**Dependence of the mean nearest-neighbour distance of AlIn2Cu3O6 (C2/m) on strain along [001] under uniaxial stress**

This section determines the strain along [001] under uniaxial stress at which the mean nearest-neighbour distance of AlIn2Cu3O6 (C2/m) reaches 1.9014 Å, within 0.0005 Å, using PBEsol+D3 calculations in SIESTA. Calculations are available only at the settings 0, +1.5, +3 and +4.5 %.

The search begins at +4.5 %, where the result is 1.9110 Å.
It is known that stretching a crystal usually moves its atoms apart. As the result so far is too high, the search moves to +1.5 %, where the value is 1.9040 Å.
By a linear estimate through the last two points, the target lies at about +0.4 %. The next run therefore uses 0 % and gives 1.9015 Å.
This value lies within the tolerance of the target, so the search stops here.